### A target density among crystals that contain tellurium

Which of 15 crystals that contain tellurium comes to a density of 7.46 g/cm³, within 0.20 g/cm³, is found by calculating the candidates one after another with rVV10 in the unnamed code.

The mean atomic mass needs no new calculation, since it is known for every candidate. Here it is.

| candidate | mean atomic mass (u) |
|---|---|
| GeSnSb4Te8 (C2/m) | 121 |
| Hf3Te2 (I4/mmm) | 158 |
| SnSb2Te3S (Cm) | 111 |
| W2Mo2TeSe7 (Cm) | 103 |
| Ti3WTe8 (P-6m2) | 112 |
| NbWTe2SeS (P3m1) | 107 |
| Sc3BiTe2Se4 (Cm) | 91 |
| Bi2TeSe2 (R3m) | 141 |
| In4TeSeS2 (P3m1) | 91 |
| Ti4Te3Se3S2 (P3m1) | 73 |
| SnTeS (P4_2mc) | 93 |
| W2Te3Se (Cm) | 138 |
| Ga2TeSe2 (R3m) | 85 |
| SbAs5Te7Se2 (P3m1) | 103 |
| Sn2Pb2Te3Se3 (Cm) | 127 |

In earlier results for crystals that contain tellurium, the mean atomic mass and the density have mostly risen together, so that a higher mean atomic mass meant a higher density. The search follows this trend. First in line is SnTeS, with a result of 4.87 g/cm³. The result is below the target. Turning to a crystal with a higher mean atomic mass, we pick Sn2Pb2Te3Se3 (127 u) and get 6.71 g/cm³. Following a straight line through the latest pair of results gives a mean atomic mass of about 141 u. At 141 u, Bi2TeSe2 is the closest candidate left, and it gives 7.33 g/cm³. With this, the target of 7.46 g/cm³ is met within the tolerance, and the search among the crystals is over.